For BaAl4 (I4/mmm), we ask which pressure gives a lattice parameter a of 4.4506 Å, with a tolerance of 0.0050 Å, and answer it with r2SCAN runs in VASP 6.6.1. Runs can be performed at 0, 1, 2 and 4 GPa, but not at any intermediate setting.

The first calculation, at 0 GPa, yields 4.5589 Å. Because pressure usually shortens the lattice parameters, a value that is too high points toward 1 GPa. That run gives 4.5284 Å.

A straight line through the last two runs reaches the target at about 3.6 GPa. The nearest available setting, 4 GPa, gives 4.4492 Å. The result falls within the tolerance, and no further runs are needed.